## Screening crystals of four elements by maximum zone-centre phonon frequency without LO shift

The maximum zone-centre phonon frequency without LO shift should be 544.91 cm⁻¹, within 20.00 cm⁻¹. Candidates: 13 crystals of four elements, calculated in turn with PBE in CP2K 2026.2.

Each candidate's mean nearest-neighbour distance is already known from earlier calculations, as listed below.

```
candidate  structure  mean nearest-neighbour distance (Å)
ZrCdSbN         P3m1                               2.2830
ScAlSi2O7         C2                               1.7048
GaInSbN         Pmm2                               2.2534
ScAlAsP         Pmm2                               2.4767
Al2GaInN4      P-42m                               1.9634
NbAlCoRu        P4mm                               2.6172
ZnHgSiTe4        I-4                               2.6282
AlInCu2O4      P-3m1                               1.9321
InCuSn2P4        I-4                               2.4162
YAl2InN4       P-42m                               2.0164
ZrHfCO        P4/mmm                               2.3009
Sr2TiRuO6       I4/m                               2.1296
RbCaScN2       P-4m2                               2.4879
```

For crystals of four elements, earlier results link mean nearest-neighbour distance and maximum zone-centre phonon frequency without LO shift: where the mean nearest-neighbour distance is larger, the maximum zone-centre phonon frequency without LO shift is mostly lower. This sets the order of the search. YAl2InN4 is calculated first and gives 652.69 cm⁻¹. Too high, so a crystal with a larger mean nearest-neighbour distance is next: Sr2TiRuO6 (mean nearest-neighbour distance 2.1296 Å). It gives 766.22 cm⁻¹. The rule of thumb fails for Sr2TiRuO6: its result moved away from the target. So mean nearest-neighbour distance is not the only factor. The search goes on. To bring the value down, InCuSn2P4 is chosen for its larger mean nearest-neighbour distance (2.4162 Å). Result: 327.93 cm⁻¹. A straight line through the last two results puts the target at a mean nearest-neighbour distance of about 2.2743 Å. Nearest remaining: ZrCdSbN (2.2830 Å), which gives 709.04 cm⁻¹. Linear estimate: target near mean nearest-neighbour distance 2.3404 Å. ZrHfCO, at 2.3009 Å, is closest among those left and gives 536.76 cm⁻¹. This crystal is the one that was looked for, and the search ends.